**Screening transverse speeds of sound of crystals that contain indium**

Using PET-OMat-S in UPET 0.3.1, candidates from 11 crystals that contain indium are calculated one after the other until one has a transverse speed of sound within 0.1 km/s of 3.1 km/s. For guidance, the table gives the known mean atomic mass of every candidate.

\begin{tabular}{lr}
\hline
candidate & mean atomic mass (u) \\
\hline
GaInPt (half-Heusler) & 126.5 \\
LiInPtPb (F-43m) & 131.0 \\
InRu (CsCl type) & 107.9 \\
YScInN3 (P-3m1) & 48.5 \\
AlGaIn4As3P3 (Cm) & 72.8 \\
InCo (CsCl type) & 86.9 \\
AlGaIn2P4 (Pmm2) & 56.3 \\
Al3In2As5 (R3m) & 68.5 \\
Al5InP6 (P3m1) & 36.3 \\
AlGa2In2As5 (I-4m2) & 77.1 \\
ZnInSiN3 (Cc) & 41.7 \\
\hline
\end{tabular}

Among crystals that contain indium, a higher mean atomic mass has mostly gone with a lower transverse speed of sound in earlier results, so the choice is made with that in mind.

First candidate: YScInN3, with a transverse speed of sound of 3.9 km/s. The result lies above the target, so the search moves to a higher mean atomic mass. AlGa2In2As5, at 77.1 u, gives 2.5 km/s. A linear estimate from the last two results places the target near a mean atomic mass of 64.8 u. The closest remaining candidate is Al3In2As5 (68.5 u), which gives 2.7 km/s. The linear estimate from the last two results is a mean atomic mass of about 51.3 u. Of the crystals left, AlGaIn2P4, at 56.3 u, is nearest, and it gives 3.1 km/s. That matches the target within tolerance, and the search ends with this crystal.